A search over films with (001) faces for a chosen value of electron affinity

The question is which of 10 films with (001) faces reaches an electron affinity of 3.043 eV, within 0.100 eV. We answer it by calculating one candidate after the other with HSE06@PBE in GPAW 26.7.0. Before these calculations, the structures were relaxed with a different method, PBE.

Earlier calculations have already provided the band gap for all candidates. They are collected in the following table.

```
candidate	crystal structure	film	band gap (eV)
ZnO(001)	rock salt	13.0 Å	2.358
ZrHfO4(001)	P2_1	5.3 Å	3.735
NbInO4(001)	P2/c	7.8 Å	4.275
Ag2SO4(001)	Fddd	15.3 Å	2.923
Ga2O3(001)	C2/m	11.4 Å	2.617
Mg3Si3S2O7(001)	–	7 Å, S at the surface	2.874
Si2Ge(001)	C2/c	6.5 Å, H-capped	1.716
SiGe(001)	Pmma	22.4 Å, H-capped	1.284
PbF2(001)	Pnma	15.7 Å	5.646
Si(001)	diamond	4.1 Å, H-capped	3.090
```

To choose the next candidate, we use a trend seen in earlier results for films with (001) faces: where the band gap is larger, the electron affinity is mostly smaller. The first candidate is ZrHfO4(001), and its electron affinity comes out as 1.359 eV. The result is below the target. We therefore try Si2Ge(001), with a smaller band gap of 1.716 eV, and obtain 3.325 eV. By a straight-line estimate, we want a band gap of about 2.006 eV. The remaining candidate closest to this is ZnO(001), at 2.358 eV, and it gives 4.264 eV. For ZnO(001), the result went the wrong way despite the rule of thumb. Clearly the band gap does not decide everything, and the search goes on. Since we are above the target, we choose a crystal with a larger band gap. Si(001), at 3.090 eV, gives 3.080 eV. The search is finished, since this crystal comes close enough to 3.043 eV. It took four runs.